We seek the strain along [110] under uniaxial stress for which the calculated uniaxial stress of In3CuAs2Se2 (P-4m2) equals -0.512 GPa within 0.100 GPa. All runs use PBEsol in SIESTA. Only the settings -3, -1.5, +1.5 and +3 % can be computed.

The first run, at +1.5 %, gives 0.612 GPa.
The value so far is too high. Since more stretching needs more tensile stress, the next setting is -1.5 %, which gives -0.553 GPa.
Since this value is within the tolerance, no further run is needed. In total, the search took two runs.